The question was which of 13 crystals that contain tin has a density of 4.574 g/cm³, to within 0.100 g/cm³. I calculated the density for one candidate at a time with PBE in the unnamed plane-wave code. We already have the mean atomic mass for all of them, as listed here.

```
candidate	mean atomic mass (u)
GeSn2O3 (Pm)	59.7
Sn4Se3 (Pm-3m)	101.7
Ti3SnO8 (P-4m2)	32.5
CaSnF6 (R-3)	34.1
YSnSbC2 (P4/mmm)	70.7
NbSnSe4 (Imma)	87.9
Sn3PbS4 (Cmmm)	86.4
Sn3C5 (Cmmm)	52.0
SnPb2O3 (P4/nmm)	96.9
Ge4Sn (R-3m)	81.8
Hf2SnTe2 (I4/mmm)	146.2
ScSn3Se (P-6m2)	96.0
Mg3Sn2N2 (P6/mmm)	48.3
```

For crystals that contain tin, previous results suggest that where the mean atomic mass is higher, the density is mostly higher too. I let that guide the search.

The first candidate was ScSn3Se, with a density of 5.997 g/cm³.

With the result too high, I turned to GeSn2O3, which has a lower mean atomic mass (59.7 u), and obtained 5.467 g/cm³.

Being above the target, this pointed towards a lower mean atomic mass, so I took Mg3Sn2N2 next, with a mean atomic mass of 48.3 u, and got 4.552 g/cm³.

This crystal fits the target, so no further candidates needed checking.